Calculations with PBE in VASP were run to find the pressure that brings the maximum zone-centre phonon frequency without LO shift of NaS (P-62m) to 461.6 cm⁻¹, within 0.6 cm⁻¹. For this search, the permitted settings are 0, 0.5, 1 and 2 GPa and no others.

The first run, at 0 GPa, gives 458.6 cm⁻¹.

Because the opening run already used the outermost setting and came out too low, the search could move in one direction only. The next run used 0.5 GPa, with the result 461.9 cm⁻¹. Since the result falls within the tolerance of the target, the search ends.